The search covers 11 crystals of space group P4/nmm and looks for a net spin moment per atom of 1.836 μB within 0.070 μB. Each candidate is calculated in turn with PBE in the unnamed code. From earlier calculations, the candidates have the following values of mean nearest-neighbour distance:

```
candidate  mean nearest-neighbour distance (Å)
SmSbTe                                    3.16
NaGdInHg                                  3.22
PrSbTe                                    3.17
ErCuAs2                                   2.69
LiTiPbH6                                  1.90
TmCuAs2                                   2.69
DyTiSi                                    2.79
LiLaVO4                                   2.02
TiCo                                      2.51
NdSbTe                                    3.17
GdCuAs2                                   2.69
```

In earlier results on crystals of space group P4/nmm, mean nearest-neighbour distances and net spin moments per atom mostly rise together, a larger mean nearest-neighbour distance going with a larger net spin moment per atom. The search relies on this.

The search starts with ErCuAs2, whose net spin moment per atom comes out as 0.658 μB.

The result lies below the target, so the search moves to a larger mean nearest-neighbour distance. NaGdInHg, at 3.22 Å, gives 1.788 μB.

The search stops here, since this crystal matches 1.836 μB.